The aim was to identify, among 11 crystals of three elements, a crystal whose Young's modulus equals 34.7 GPa to within 8.0 GPa. Calculations at the SOGGA level were run with VASP for one candidate at a time.

From earlier calculations, the following values of formation energy are available for the candidates.

```
candidate     structure  formation energy (eV/atom)
TeSeO6              R-3                       −0.63
CaCuBi           P6_3mc                       −0.48
Lu4SeS3           Pm-3m                       −1.84
YAl3O6               R3                       −3.13
Y3AlO6               R3                       −3.37
LaLuO3            P-6m2                       −3.24
Mg3BeSe4          P-43m                       −0.99
GaAgSe2           I-42d                       −0.38
MgBe3Se4          P-43m                       −0.77
Hg2SeS               Cm                       −0.16
CaCuBi     half-Heusler                       −0.46
```

Earlier results for crystals of three elements show that those with a higher formation energy mostly have a lower Young's modulus. This is used to guide the choice of candidates. The first candidate was Mg3BeSe4, for which a Young's modulus of 51.8 GPa was obtained. Since the last result was too high, a candidate with a higher formation energy was taken. For MgBe3Se4 (−0.77 eV/atom), 86.6 GPa was obtained. The result for MgBe3Se4 moved away from the target, contrary to the rule of thumb. The formation energy is therefore not the only factor, and the search was continued. A result above the target was obtained, so Hg2SeS was selected, having a higher formation energy of −0.16 eV/atom. The calculation gave 39.4 GPa. This crystal meets the tolerance and is recorded as the result of the search, which required three runs.